# Finding the biaxial strain in the (100) plane that gives Ba2TiTaO6 (P4/mmm) a target volume per atom

The question here is at which biaxial strain in the (100) plane the volume per atom of Ba2TiTaO6 (P4/mmm) reaches 13.419 Å³, within 0.040 Å³. We answer it with PBE calculations in SIESTA 5.4.2. Runs can be done at -2, -1, 0, +1 and +2 %, but not at any setting in between or beyond.

The first run, at 0 %, gives 13.586 Å³. The current result is too high. Given that stretching a crystal usually gives it more volume, the setting −2 % is the sensible next step, and it yields 13.203 Å³. A linear estimate from the last two runs points to about −0.9 %. We use −1 %, the nearest setting we can run, and obtain 13.392 Å³. That is close enough to the target of 13.419 Å³, so the search ends after three runs.

All runs from this study are collected in the following table, from first to last.

```
strain (%)	volume per atom (Å³)
0	13.586
-2	13.203
-1	13.392
```